At which biaxial strain in the (0001) plane does SiGe5 (P-3m1) reach a density of 5.05 g/cm³, within 0.01 g/cm³? We settle this with Tersoff calculations done in LAMMPS 22 Jul 2025. We can run the calculation at -3, -2, -1 and 0 %, but not at settings between these values.

At 0 %, the starting point, the result is 4.89 g/cm³. Our current value was too low. Physics helps here: stretching a crystal usually lowers its density. That fixes the side of the next setting, -1 %, and the run there gave 4.96 g/cm³. The last two runs define a straight line that crosses the target at about -2.3 %. At -2 %, the closest setting we can use, the result is 5.04 g/cm³. That meets the target of 5.05 g/cm³ within the tolerance, which ends the search after three runs.